For ZnCd4Te5 (Imm2) I wanted the biaxial strain in the (001) plane at which the mean nearest-neighbour distance reaches 2.7782 Å, within 0.0010 Å. I searched for it with PBE calculations in GPAW. The available settings are -3, -2, -1 and 0 %. No runs are possible between or beyond these values.

I began with a run at 0 % and got 2.7820 Å.

At this point the result was too high. It is known that stretching a crystal usually moves its atoms apart, and that told me which side to search on. The next setting was -1 %, with a result of 2.7752 Å.

No setting met the tolerance. The target of 2.7782 Å lies between the results for -1 % and 0 %, which are neighbouring settings, but neither result is close enough. The closer of the two is -1 %, at 2.7752 Å. A straight line between the two results reaches the target at about -0.6 %.